# Finding the pressure that gives GaBN2 (R3m) the wanted volume per atom

The question is at which pressure the volume per atom of GaBN2 (R3m) reaches 8.81 Å³, within 0.03 Å³. We answer it with PET-OMat-S calculations in UPET. Runs exist for 0, 5, 10 and 20 GPa. Those are the only settings we can pick from.

At 10 GPa, the first calculation comes out at 8.44 Å³.

The current value is too low. It is known that pressure lowers the volume per atom. Following that, the next setting is 0 GPa, with a result of 8.80 Å³. This result is within the tolerance, which ends the search.